# Which strain along [001] under uniaxial stress gives SiGeSn2O8 (Cmm2) the mean nearest-neighbour distance we want

Goal: find the strain along [001] under uniaxial stress at which the mean nearest-neighbour distance of SiGeSn2O8 (Cmm2) is 1.8601 Å, give or take 0.0010 Å. The calculations are done with PBEsol in VASP. Only a fixed set of settings is available for runs, namely -4.5, -3, -1.5 and 0 %.

The first run, at 0 %, gives 1.8744 Å. We know that stretching a crystal usually moves its atoms apart. With the current value too high, that points toward −1.5 %, which comes out at 1.8680 Å. A straight line through the last two runs reaches the target at about −3.4 %. The nearest available setting is −3 %, which gives 1.8608 Å. The target of 1.8601 Å is met within the tolerance, and the search ends here.